For PtS2 (single layer), which biaxial strain in its plane brings the band gap to 1.509 eV, give or take 0.020 eV? We find out by running GFN1-xTB in tblite 0.8.0. Keep in mind that the runs are limited to 0, +1.2, +2.4 and +4.8 %.

We start at +1.2 % and get 1.414 eV.

The value is too low, and one run alone does not show the direction, so we add a run at 0 %. Result: 1.496 eV. That meets the target, so we stop after two runs.